For ZnTe (zinc blende), we seek the share of Zn replaced by Hg that yields a Debye temperature of 228.8 K to within 4.0 K, by means of PBEsol calculations in VASP 6.6.1. The search is restricted to the discrete settings 0, 25, 50, 75 and 100 %.

The first calculation, at 50 %, gives 170.2 K. The value is too low. Since one run alone does not show which way to proceed, a further run is made at 0 %, which yields 226.2 K. The result agrees with 228.8 K to within the tolerance, so the search ends here, after two runs in total.